To find where the in-plane stress of Ta3AlC2 (P6_3/mmc) comes to 2.061 GPa, within 0.400 GPa, we vary the biaxial strain in the (10-10) plane and calculate each setting with SevenNet-0 in SevenNet. Only the settings -1.5, -0.75, +0.75 and +1.5 % are available for calculation.

The search opens at -0.75 % with a result of -2.157 GPa. The current value is too low. It is known that more stretching needs more tensile stress, so the search shifts to +1.5 % and finds 4.279 GPa. A linear estimate from the last two results points to about +0.72 %. We run the closest setting, +0.75 %, and get 2.167 GPa. The run at +0.75 %, with 2.167 GPa, meets the target of 2.061 GPa. The search takes three runs.